In this exercise we look for the biaxial strain in the (001) plane at which TiPtGe (half-Heusler) has a volume per atom of 17.48 Å³, within 0.02 Å³. The calculations are done with PBEsol in VASP. Runs are available only at -0.8, 0, +0.8 and +1.6 %, and no intermediate settings may be used.

At 0 %, the starting point, the result is 17.28 Å³. So far the value is too low. Since stretching a crystal usually gives it more volume, the next setting should lie on the side that corrects this, and we therefore try +1.6 %, which gives 17.49 Å³.

The result is within the tolerance of the target, so we stop here, having made two runs. To hit 17.48 Å³ exactly, interpolation between the runs suggests a setting of about +1.524 %.